# Search over biaxial strain in the (001) plane for a chosen density of GeBr4 (P-43m)

A density of 3.44 g/cm³, within 0.01 g/cm³, is targeted for GeBr4 (P-43m) by varying the biaxial strain in the (001) plane. All runs were made in GPAW with r2SCAN+D3(BJ). Calculations can be carried out at 0, +1.5, +3 and +4.5 % only.

Starting at 0 %, the result is 3.62 g/cm³. The value so far is too high. Since stretching a crystal usually lowers its density, the next run uses +1.5 %, which gives 3.53 g/cm³. From a straight line through the two most recent results, the target should be met near +3.0 %. The run was made at +3 %, the nearest possible setting, giving 3.44 g/cm³. The result is close enough to the target of 3.44 g/cm³, and three runs were needed in total.